It is to be determined at which biaxial strain in the (001) plane a volume per atom of 10.497 Å³ ± 0.040 Å³ is obtained for Mg2ZnCdO4 (P4/mmm). PBEsol calculations are run in VASP for this. The runs are restricted to -3, -1.5, 0, +1.5 and +3 %.

The search is started at 0 %, where 10.662 Å³ results. It is known that stretching a crystal usually gives it more volume. With the current value too high, the search was therefore moved to −3 %, which gave 10.324 Å³.

About −1.5 % is obtained as a linear estimate from the last two runs. −1.5 % is the nearest setting available, and 10.488 Å³ is found there. With this, the target of 10.497 Å³ is met within the tolerance, and the search is ended.

The runs described in this section are listed below in chronological order.

| strain (%) | volume per atom (Å³) |
|---|---|
| 0 | 10.662 |
| −3 | 10.324 |
| −1.5 | 10.488 |